Search over strain along [001] under uniaxial stress for the minimum direct gap of MgO (rock salt)

Goal: find the strain along [001] under uniaxial stress at which MgO (rock salt) has a minimum direct gap of 4.69 eV, within 0.01 eV. We use PBEsol calculations in VASP 6.6.1. Values are available at -2, -1, 0, +1 and +2 %. Other settings have no entries.

The search begins at 0 %, with a result of 4.65 eV. The result is below the target. A second run at -2 % shows the direction. It gives 4.73 eV. Drawing a straight line through the last two results puts the target near -1.0 %. The closest setting we can use is -1 %. The result is 4.69 eV. This is close enough to 4.69 eV. The search is complete.